## Screening crystals that contain sulfur for a target density

Using PET-OMAD-S+D3(BJ) in UPET, candidates from 13 crystals that contain sulfur are calculated in turn to find a density of 5.0 g/cm³, within 0.2 g/cm³. The table gives the mean atomic mass of each candidate, known in advance.

```
candidate      structure  mean atomic mass (u)
Sb4SeS5               Cm                    73
MgZn2SeS2           P3m1                    50
ZnCdSeS              R3m                    72
Zn7Se3S4             R3m                    59
CaMgAlAgS4           I-4                    41
Zn5Te2Se2S          Imm2                    77
Sr4SO3             Pm-3m                    54
ZnCd3S4            P-43m                    66
MoSeS                 Cm                    69
Bi2Sb2Te2Se3S         Pm                   119
Bi4Te3S3            C2/m                   131
Mg5TeS4              R3m                    38
CaS            rock salt                    36
```

In crystals that contain sulfur, mean atomic mass is a useful guide, since earlier results mostly pair a higher mean atomic mass with a higher density.

A first calculation for Bi4Te3S3 gives 7.7 g/cm³. Since the value is too high, Zn5Te2Se2S is tried next for its lower mean atomic mass of 77 u. It gives 5.6 g/cm³. Following a straight line through the last two results, a mean atomic mass of about 62 u should fit. Zn7Se3S4, with 59 u, is the nearest remaining and gives 4.9 g/cm³. Found after three runs: this crystal is within the tolerance of the target value.